Using VASP 6.6.1 with HSE06, candidates among 11 crystals of space group P-4m2 are calculated one by one until one has a minimum direct gap of 2.5 eV, within 0.1 eV. Geometries come from an earlier relaxation with PBEsol. Already available for all candidates is the mean atomic mass:

| candidate | mean atomic mass (u) |
|---|---|
| Al2AsP | 39.96 |
| AlInP2 | 50.94 |
| Zr3GeO8 | 39.52 |
| Ga3InP4 | 55.99 |
| NaCuHgTe2 | 108.47 |
| La2O3 | 65.16 |
| ZrHfS4 | 66.33 |
| CsLiSnN2 | 57.31 |
| HfTiO4 | 48.39 |
| Ti2Pt2SiGe | 97.77 |
| GaInP2 | 61.62 |

For crystals of space group P-4m2, earlier results link a higher mean atomic mass with a smaller minimum direct gap in most cases. Candidates are picked with this in mind.

Starting with HfTiO4, the minimum direct gap comes out at 3.9 eV.

The result is above target. Next comes Ti2Pt2SiGe, whose mean atomic mass is higher at 97.77 u, and it gives 1.7 eV.

The result lies below the target. The next candidate therefore has a lower mean atomic mass: ZrHfS4, at 66.33 u, which gives 1.7 eV.

The result is below target. Next comes AlInP2, whose mean atomic mass is lower at 50.94 u, and it gives 2.5 eV.

This crystal fits the target, and the search ends after four runs.